We look for the share of W replaced by Nb at which the work function of W2Te3S (single layer) reaches 5.234 eV, within 0.020 eV, using LDA in GPAW. The structures had been relaxed beforehand with r2SCAN. The available settings are 25, 50, 75 and 100 %, and runs are limited to these.

We start at 75 % and obtain 5.279 eV.

The value is above the target. With only one point, the direction is unclear, so we try 100 % and get 5.415 eV.

The result moved away from the target. Going the other way, 25 % gives 5.080 eV.

From a straight line through the two latest results, the target should lie near 59 %. The closest setting, 50 %, gives 5.222 eV.

That is close enough to the target of 5.234 eV, and the search stops here.